### Search over biaxial strain in the (001) plane for a set mean nearest-neighbour distance of NiPt5Si2Ge2 (Cm)

At what biaxial strain in the (001) plane does the mean nearest-neighbour distance of NiPt5Si2Ge2 (Cm) reach 2.419 Å, within 0.001 Å? To be settled by LDA calculations in Quantum ESPRESSO 7.5. Only -3, -2, -1 and 0 % can be run, and nothing else is available.

Starting at 0 % gives 2.437 Å. As the value is too high and stretching a crystal usually moves its atoms apart, the search moves to -2 %. This gives 2.420 Å. That meets the target of 2.419 Å within tolerance. No further runs needed.